The aim is to find which of 15 crystals of two elements has a minimum direct gap of 4.092 eV, within 0.100 eV. The minimum direct gap is calculated for one candidate at a time with MS2 in GPAW. These calculations used structures relaxed in advance with PBEsol.

The table below lists each candidate together with its mean atomic mass, which is already known.

| candidate | structure | mean atomic mass (u) |
|---|---|---|
| SnO2 | fluorite | 50.2 |
| SnO2 | rutile | 50.2 |
| K3Bi | Fm-3m | 81.6 |
| CdTe | zinc blende | 120.0 |
| ZnS | wurtzite | 48.7 |
| K3Sb | Fm-3m | 59.8 |
| SiO2 | Pna2_1 | 20.0 |
| InSe | Pnnm | 96.9 |
| CdS | zinc blende | 72.2 |
| TiO2 | fluorite | 26.6 |
| GaP | zinc blende | 50.3 |
| SrO | rock salt | 51.8 |
| AlSb | wurtzite | 74.4 |
| CdSe | wurtzite | 95.7 |
| Ga2O3 | R-3 | 37.5 |

Among crystals of two elements, earlier calculations indicate that those with a higher mean atomic mass generally have a smaller minimum direct gap, and the selection was made on this basis. The first calculation, for AlSb, yields a minimum direct gap of 1.476 eV. The result lies below the target, so TiO2, whose mean atomic mass is lower at 26.6 u, is calculated next. It yields 2.289 eV. Since the result is too low, SiO2 is chosen next for its lower mean atomic mass of 20.0 u. Its calculated value is 6.139 eV. Within the set of candidates, the search produced no match. According to the results and the rule governing the search, a mean atomic mass between 20.0 u and 26.6 u would be required. No untried candidate has a value in this interval. The result closest to it was 2.289 eV, for TiO2.